Crystals that contain potassium: finding a crystal by its volume per atom

Among 12 crystals that contain potassium, find one with a volume per atom of 41.17 Å³ to within 1.00 Å³. Each candidate needs its own PBE calculation in VASP.

For each candidate we already have the mean atomic mass:

| candidate | mean atomic mass (u) |
|---|---|
| K3Pd (P6_3/mmc) | 55.93 |
| KLi4 (P6/mmm) | 13.37 |
| K3W (Fm-3m) | 75.28 |
| KAl2As2 (P-6m2) | 48.58 |
| KI (wurtzite) | 83.00 |
| KSi3 (P4_2/mmc) | 30.84 |
| KTaH6 (P4/mmm) | 28.26 |
| KCd (CsCl type) | 75.75 |
| KGe3 (I-4m2) | 64.25 |
| KMgF3 (cubic perovskite) | 24.08 |
| KZnI3 (P4mm) | 97.04 |
| KF (P4mm) | 29.05 |

Earlier work on crystals that contain potassium helps here. In those crystals, the volume per atom mostly rises as the mean atomic mass rises. So we pick candidates accordingly.

KGe3 comes first. Its volume per atom is 26.59 Å³. Too low. The next candidate should have a higher mean atomic mass. We take KZnI3 (97.04 u), which gives 43.11 Å³. The result is above the target. We move to KI, with a lower mean atomic mass of 83.00 u. Its result is 63.54 Å³. This goes the wrong way. KI breaks the rule of thumb, which shows that the mean atomic mass alone does not decide. The search continues. A lower mean atomic mass should bring the value down. So we try K3W, at 75.28 u. The result is 40.04 Å³. Drawing a straight line through the last two results suggests a mean atomic mass of about 75.65 u. Next is KCd, which comes nearest with 75.75 u. It returns 40.74 Å³. That is the crystal we wanted. It took five runs.